Using r2SCAN+rVV10 in VASP, we calculate the band gap of 11 crystals that contain cadmium one by one until one comes within 0.1 eV of 2.7 eV. We relaxed the structures with PBEsol first and then ran the calculations on them.

Here are the candidates with their known mean atomic mass:

```
candidate,structure,mean atomic mass (u)
Zn4CdAu2Pd,R-3m,109.3
MnCdCoSi,P4mm,63.6
SrCd2As2,P-3m1,92.5
MgCdS2,I-42d,50.2
Cd4Te3Se,Cm,113.9
ZrCdSb2,R3m,111.8
Cd2TeS,R3m,96.1
AlCd3Pt3As,Pmm2,128.0
Cd4SiS6,Cc,60.9
MgAl4CdO8,F-43m,26.6
MgCd2Te3,Imm2,105.3
```

Among crystals that contain cadmium, a higher mean atomic mass has mostly gone together with a smaller band gap in earlier results, which helps guide the choice here.

The first candidate, MnCdCoSi, gives 0.0 eV. That is too low, so we pick a crystal with a lower mean atomic mass next: MgCdS2, whose mean atomic mass is 50.2 u. It gives 2.7 eV. So this crystal matches within the tolerance, and the search stops here.